At what strain along [100] under uniaxial stress does the volume per atom of Sc2Al3GaN6 (Cm) reach 9.513 Å³, within 0.005 Å³? Calculations with PBEsol in VASP answer this. Only -1, -0.5, 0, +0.5 and +1 % are open to calculation.

A first calculation at -1 % gives 9.488 Å³.

Current value: too low. Because stretching a crystal usually gives it more volume, we move to -0.5 %. Result: 9.511 Å³. The target is 9.513 Å³, and this result lies within the tolerance. We stop here.